Y2Sc2AlN5 (R3m): finding the right pressure for a target density

Take Y2Sc2AlN5 (R3m). Which pressure gives it a density of 5.188 g/cm³, to within 0.030 g/cm³? We'll find out by running PBEsol in VASP 6.6.1. Runs are possible at 0, 5, 10, 15 and 20 GPa. That's the full list.

The first run is at 0 GPa, and it gives 5.114 g/cm³.

So far the value is too low. We know that pressure raises the density. So the next setting is 5 GPa. It gives 5.240 g/cm³. So the search ends without a match. The target is 5.188 g/cm³. It sits between 0 GPa and 5 GPa. There is no setting between those two. The best we have is 5 GPa, which gives 5.240 g/cm³. A linear estimate puts the target at about 2.9 GPa.